**Tuning the distance to the site's neighbours of Al2Cu (I4/mcm) by share of Al replaced by Sb**

For Al2Cu (I4/mcm), we look for the share of Al replaced by Sb that gives a distance to the site's neighbours of 3.0048 Å, accepting a deviation of 0.0010 Å. The runs are done with the unnamed code at the r2SCAN level. Keep in mind that calculations are possible at 0, 3.12, 6.25 and 25 % and at no other settings.

At 3.12 %, the first calculation gives 3.0017 Å. The value is below the target. A single run does not show the direction, so we try 6.25 % next and obtain 3.0045 Å. The target is reached within the tolerance after two runs, and the search is complete.